**A search over biaxial strain in the (0001) plane for a given density in Sr3GeS (P3m1)**

The aim here is a density of 3.444 g/cm³ for Sr3GeS (P3m1), accurate to 0.010 g/cm³, and the setting to vary is the biaxial strain in the (0001) plane. All runs use PBEsol in GPAW. It is worth stating the constraint explicitly: the only settings available for runs are 0, +1, +2 and +3 %.

The first run, at 0 %, gives 3.597 g/cm³. The value so far is too high. Since stretching a crystal usually lowers its density, the next setting should lie on the side this indicates, and so we take +1 %, which gives 3.526 g/cm³. From a linear estimate based on the last two runs, the target should lie near +2.2 %. The run at +2 %, as close as the settings allow, gives 3.444 g/cm³. This result is within the tolerance, so the search is finished.